Calculations with r2SCAN in VASP 6.6.1 are made one candidate at a time to find which of 12 crystals of space group I-4m2 that contain nitrogen has an effective hole mass of 0.56 mₑ, within 0.03 mₑ.

Earlier calculations give the following values of band gap for the candidates.

```
candidate,band gap (eV)
AlIn2N3,0.87
YAlGa2N4,0.91
Y5Sc3In4N12,0.90
LuSc2AlN4,0.65
Sc3Ga5N8,2.49
Al2Ga3N5,3.06
La3Ti2N3O4,1.41
Al2InN3,2.22
GaB2PN2,1.20
CaMgHN,1.77
AlB2PN2,1.43
AlB2N3,3.83
```

Earlier results for crystals of space group I-4m2 that contain nitrogen show that a larger band gap mostly comes with a larger effective hole mass. This trend guides the choice of candidates.

1. For AlB2N3, the first candidate, the effective hole mass comes out as 0.76 mₑ.
2. The result is too high. The next candidate, Al2Ga3N5, has a smaller band gap (3.06 eV) and gives 0.54 mₑ.

This matches the target within the tolerance, so this crystal is the one sought.